# Finding the share of Pb replaced by Ca at which PbI2 (CdI2 type) reaches a wanted mean nearest-neighbour distance

We look for the share of Pb replaced by Ca at which PbI2 (CdI2 type) has a mean nearest-neighbour distance of 3.1258 Å (to within 0.0050 Å), using PET-MAD-S 1.6+D3(BJ) in UPET. Runs can be performed at 0, 25, 50, 75 and 100 %, but not at any intermediate setting.

At 25 %, the first result is 3.1784 Å. That is above the target. A second run, at 0 %, gives 3.2391 Å and shows the direction. The last two runs suggest, on a straight line, a setting of about 47 %. We use 50 % and get 3.1493 Å. We moved in the right direction but fell short, and try 100 % next. It gives 3.1280 Å. This lies within the tolerance, which completes the search.